Finding the pressure that gives Hf5MoC4 (P-3m1) its desired lattice parameter c

Calculations with PET-OMat-S, performed in UPET, are used to locate the pressure at which Hf5MoC4 (P-3m1) has a lattice parameter c of 16.012 Å, within 0.010 Å. Calculations are available only at the following settings: 0, 2, 4, 6 and 8 GPa.

A first calculation at 0 GPa yields 16.081 Å. It is well established that pressure usually shortens the lattice parameters. As the current result was too high, the setting 4 GPa was the sensible next choice, and it returned 15.944 Å. The two latest results, joined by a straight line, suggest about 2.0 GPa. At 2 GPa, the closest available value, the calculation gives 16.010 Å. This meets the target within the tolerance, and three runs were needed in all.